# Search over pressure for a given minimum optical phonon frequency of LiNbO2 (P6_3/mmc)

Using Quantum ESPRESSO with PBEsol, a series of runs is made to locate the pressure at which the minimum optical phonon frequency of LiNbO2 (P6_3/mmc) matches 77.37 cm⁻¹ to within 1.00 cm⁻¹. Runs may be carried out at 0, 4, 8 and 16 GPa, and at no other settings.

A first calculation at 16 GPa returns 94.67 cm⁻¹.

Next is 8 GPa, which gives 83.48 cm⁻¹. It was chosen because the first run, at an extreme of the range, gave a value above the target, so only one side of the range was left to search.

Fitting a straight line to the last two results puts the target at roughly 3.6 GPa. The closest setting that can be used is 4 GPa, and it gives 76.97 cm⁻¹.

With this the target of 77.37 cm⁻¹ is met to within tolerance, and no further runs are needed.